# Which pressure gives InCuBr4 (C2/m) the wanted change in volume per atom

For InCuBr4 (C2/m), the pressure giving a change in volume per atom of -6.36 % within 0.30 % is sought by calculation (SevenNet-l3i5+D3(BJ), SevenNet 0.13.0). Only the following settings are open for runs: 0.5, 1, 1.5 and 2 GPa.

Run 1, at 2 GPa, gives -7.89 %.
The starting setting was the end of the available range, and its value was too low. The search can move in one direction only. Next: 1.5 GPa, giving -6.48 %.
The target was -6.36 %, and this result is within tolerance. Done.